## Solution: the share of O replaced by S needed for a given lattice parameter c of LiAgO (I4/mmm)

We look for the share of O replaced by S that brings the lattice parameter c of LiAgO (I4/mmm) to 4.1386 Å, allowing a deviation of 0.0400 Å. Each run uses SevenNet-0 in SevenNet. Keep in mind that the crystal can be computed at 0, 25, 50, 75 and 100 % only.

A first run is made at 0 %, and it gives 3.8564 Å. Next comes 50 %, which gives 4.1131 Å. It is chosen because the first run, made at the extreme setting, gave a value that was too low, so only settings on the opposite side are left to try. Since this value lies within the tolerance, no further run is needed.